The pressure at which the minimum direct gap of NaCoO2 (R-3m) equals 0.85 eV, to within 0.01 eV, is found by calculations in FLEUR with LDA. Before these calculations, the structures were relaxed with PBEsol. The set of settings for which results can be obtained is limited to 0, 2.5, 5, 7.5 and 10 GPa.

Starting at 10 GPa gives 0.94 eV.

The first run used a setting at one end of the range, and its value was too high. Only settings on one side remain, so the next run uses 5 GPa. It gives 0.89 eV.

From the last two runs, a straight line puts the target near 1.0 GPa. Taking the closest setting, 0 GPa, gives 0.85 eV.

The result lies within the tolerance, and the search stops here, after three runs.